### The density of Sn2SeS3 (Imm2) as a function of biaxial strain in the (001) plane: locating the target

This part of the work searches over biaxial strain in the (001) plane for Sn2SeS3 (Imm2) until its density matches 4.665 g/cm³ to within 0.006 g/cm³, using PBE+D3(BJ) calculations in CP2K. The available settings are -0.75, 0, +0.75 and +1.5 %, and nothing in between can be run.

First up is the run at 0 %, which gives 4.701 g/cm³.

So far the result is too high. Since stretching a crystal usually lowers its density, we moved to +1.5 % next, and that gave 4.625 g/cm³.

From the last two points, a straight line hits the target at roughly +0.71 %. The closest setting on offer is +0.75 %, with a result of 4.662 g/cm³.

With that inside the tolerance, we can stop. The search used three runs altogether.

Here are all the runs so far, in the order they were made.

| strain (%) | density (g/cm³) |
|---|---|
| 0 | 4.701 |
| 1.5 | 4.625 |
| 0.75 | 4.662 |